Search over the share of Mg replaced by Zn for a target density of Mg3As2P4 (P-43m)

To locate the share of Mg replaced by Zn giving a density of 4.18 g/cm³ (within 0.07 g/cm³) for Mg3As2P4 (P-43m), a series of PBE calculations was run in the unnamed plane-wave code. The grid of settings comprised 0, 33.3, 66.7 and 100 % only.

Starting at 33.3 %, we obtained 3.22 g/cm³. The value was too low. To establish which way to proceed, a second run was carried out at 0 %, with the result 2.79 g/cm³. The value had moved away from the target, so the search was reversed and continued at 66.7 %, giving 3.67 g/cm³. The target had not yet been reached, although the last step went the right way, so the next run was made at 100 %, with the result 4.15 g/cm³. With this result inside the tolerance, the search ended.